What strain along [100] under uniaxial stress brings the band gap of HfSnCl8 (P2) to 2.47 eV? We accept anything within 0.01 eV and find it with PBE+D3(BJ) calculations in GPAW. The settings we can run are -4.5, -3, -1.5 and 0 %, and those are the only ones available to us.

A first run at 0 % gives 2.42 eV.

Starting at the edge of the available settings gave a value below what we want. Nothing lies past that edge, so the search can only continue inward, with -1.5 %. That run gives 2.45 eV.

A straight line through the last two runs reaches the target at about -2.5 %. The nearest setting we can use is -3 %, and it gives 2.51 eV.

The settings -3 % and -1.5 % are next to each other, and the target of 2.47 eV falls between their results. Neither is close enough. The better of the two is -1.5 %, giving 2.45 eV. If we join the two results with a straight line, it reaches the target at about -2.0 %.